Among 12 films with (110) faces, we look for one with an electron affinity within 0.10 eV of 3.05 eV. Calculations with r2SCAN in the unnamed plane-wave code are run for one candidate at a time. From earlier calculations we know the band gap of each candidate. These values are collected below.

\begin{tabular}{lrrr}
\hline
candidate & crystal structure & film & band gap (eV) \\
\hline
CuBSe2(110) & I-42d & 9.3 Å & 1.34 \\
IrO2(110) & I4\_1/amd & 5.5 Å & 0.33 \\
MgZnTe2(110) & I-42d & 6.7 Å & 2.35 \\
HgZnTe2(110) & I-42d & 6.7 Å & 1.54 \\
MgHgTe2(110) & I-42d & 11.4 Å & 1.73 \\
HfSiO4(110) & I4\_1/amd & 9.4 Å & 5.07 \\
ZnMoO4(110) & P2/c & 3.6 Å & 3.62 \\
SnSiO4(110) & C222\_1 & 15.3 Å & 3.27 \\
Be5Sn5Sb4P6(110) & – & 10 Å, Sb at the surface & 0.60 \\
Cs2SiF6(110) & Fm-3m & 6.3 Å & 7.40 \\
ZnS(110) & zinc blende & 3.9 Å & 3.33 \\
MgO(110) & rock salt & 4.5 Å & 1.89 \\
\hline
\end{tabular}

Among films with (110) faces, a larger band gap mostly goes with a smaller electron affinity, according to earlier results. We use this to choose the next candidate. The first candidate is CuBSe2(110), with an electron affinity of 3.92 eV. The value exceeds the target, which points to a crystal with a larger band gap. MgZnTe2(110) has 2.35 eV, and its calculation gives 3.38 eV. The linear estimate from the last two results is a band gap of about 2.97 eV. Of the crystals left, SnSiO4(110), at 3.27 eV, is nearest, and it gives 5.40 eV. The rule of thumb fails for SnSiO4(110), whose result moved away from the target. So the band gap is not the whole story. We continue the search. Since the value is too high, we choose Cs2SiF6(110), whose band gap is larger, at 7.40 eV. Its result is 0.71 eV. A straight line through the last two results puts the target at a band gap of about 5.34 eV. Among the remaining candidates, HfSiO4(110) comes nearest, with 5.07 eV, and gives 3.14 eV. Since this result lies within the tolerance, this crystal is the one sought.